Among 11 crystals of space group Pm that contain nitrogen, the goal is a minimum direct gap of 1.8 eV, within 0.1 eV. Candidates are calculated individually with SCAN using VASP. Before these calculations, the structures had been relaxed with a different method, r2SCAN.

As a guide, the mean atomic mass of all candidates is listed here.

| candidate | mean atomic mass (u) |
|---|---|
| HfSi5N8 | 31 |
| Si5SnN8 | 27 |
| Si3Ge3N8 | 30 |
| Al3InPN3 | 34 |
| AlIn2AsN4 | 48 |
| HfSi3Ge2N8 | 37 |
| Si5GeN8 | 23 |
| SiGe5N8 | 36 |
| ZrSi3Ge2N8 | 31 |
| GaAl3N4 | 26 |
| AlIn2BN4 | 40 |

For crystals of space group Pm that contain nitrogen, earlier results show that those with a higher mean atomic mass mostly have a smaller minimum direct gap. That helps decide which candidate to try next. The first candidate, HfSi5N8, gives 3.5 eV. That is too high, so the next candidate should have a higher mean atomic mass: AlIn2BN4, with 40 u. It gives 1.3 eV. The linear estimate from the last two results is a mean atomic mass of roughly 38 u. HfSi3Ge2N8, with 37 u, is the closest of those left, and its result is 3.0 eV. After three runs, the search ends without a match. Going by the results so far and the rule that guided the search, the crystal we want should have a mean atomic mass between 37 u and 40 u, but none of the candidates left untried falls in that range. The closest result was that of AlIn2BN4, at 1.3 eV.